This entry follows a search through 11 crystals that contain nickel for a density of 6.0 g/cm³, within 0.1 g/cm³. Each candidate is calculated in turn with PET-OMAD-S, using UPET.

We already have the mean atomic mass for all candidates, as shown here:

| candidate | structure | mean atomic mass (u) |
|---|---|---|
| HfNiSi4 | R-3m | 58.25 |
| NiCuPdSn | F-43m | 86.84 |
| Co3NiSi4 | R3 | 43.48 |
| ZnNiCu2 | P4/mmm | 62.79 |
| In3Ni2Pd | Cmmm | 94.71 |
| Ni2NF | P-4m2 | 37.60 |
| Ti3Ni | R-3m | 50.57 |
| Al2NiCu | P4/mmm | 44.05 |
| Al7In2Ni6 | R3 | 51.38 |
| Zr3HfNi4Sn4 | P-43m | 96.81 |
| Al2CoNi | P4/mmm | 42.90 |

Among crystals that contain nickel, a higher mean atomic mass has mostly gone with a higher density in earlier results, and the search uses that as a guide.

1. Starting with Ti3Ni, we get 5.7 g/cm³.
2. Too low. We move to a higher mean atomic mass and try Al7In2Ni6 (51.38 u), which gives 6.0 g/cm³.

This crystal is the one we were after, and the search ends.